At which biaxial strain in the (0001) plane does the minimum direct gap of La2TiPbO6 (R-3) reach 2.18 eV, within 0.01 eV? We answer this with calculations using PBE in Quantum ESPRESSO 7.5. Runs are available at 0, +1.2, +2.4 and +3.6 % and at no other settings.

A first calculation at 0 % yields 2.25 eV.

The value from the first run, made at the end of the range, is too high. The remaining settings all lie on one side, so +2.4 % comes next. It yields 2.18 eV.

This result is close enough to the target, so the search stops after two runs.